# Looking through crystals of four elements for a set value of effective hole mass

Among 10 crystals of four elements, we look for one with an effective hole mass of 0.48 mₑ, to within 0.02 mₑ. Each candidate is calculated in turn, with LDA in CP2K. The structures used here had already been relaxed with PBEsol.

From earlier calculations we already know the band gap of each candidate:

```
candidate    structure  band gap (eV)
AlGa2BN4          P3m1          2.954
TiSnPb2O6        Fm-3m          2.444
Al3GaB2N6         P31m          3.914
Sc2AlGaN4           Cm          0.894
AlGaInN3          Imm2          1.034
Zn3CdHgSe5        Imm2          0.308
Sc2Al3In2N7        R3m          0.818
Al4In3As4P3        R3m          0.735
YScAl2N4          Pmm2          0.667
Al6GaInN8           Pm          2.567
```

Earlier results for crystals of four elements show that those with a larger band gap mostly have a larger effective hole mass. We use this to guide the choice.

The first candidate, AlGa2BN4, comes out at 0.61 mₑ.

Since the result is above the target, we pick TiSnPb2O6, with a smaller band gap of 2.444 eV. Result: 0.49 mₑ.

That matches 0.48 mₑ within the tolerance, so this crystal is our answer.